Adjusting the share of Al replaced by Ti to set the density of AlN (rock salt)

We sought the share of Al replaced by Ti at which the density of AlN (rock salt) reaches 4.80 g/cm³, within 0.07 g/cm³, using PBEsol calculations in VASP 6.6.1. Runs can be carried out only at 0, 25, 50, 75 and 100 %, with no intermediate settings.

We began at 25 %, which yields 4.44 g/cm³. The result lies below the target. Because the direction of change is not yet known, a second run at 0 % was performed, which gives 4.11 g/cm³. According to a linear estimate from the last two runs, the target is reached at about 52 %. At 50 %, the closest available setting, we find 4.78 g/cm³. This value is within the tolerance, so the search ends after three runs.